# HfO2 (Pca2_1): setting the static permittivity by changing the share of Hf replaced by Zr

This search looks for the share of Hf replaced by Zr at which the static permittivity of HfO2 (Pca2_1) comes to 25.7, within 0.2. Each run uses r2SCAN in the unnamed code. Only the values 0, 25, 50, 75 and 100 % can be sampled in the calculations.

We start at 0 %. The result is 21.6. Run one used the outermost setting, and the value came out too low. The remaining settings are all on one side. The search moved to 50 %. This run gave 23.6. The direction was right, but the step was too small. A run further on, at 100 %, gives 25.8. The result is within the tolerance, so the search stops. In total we made three runs.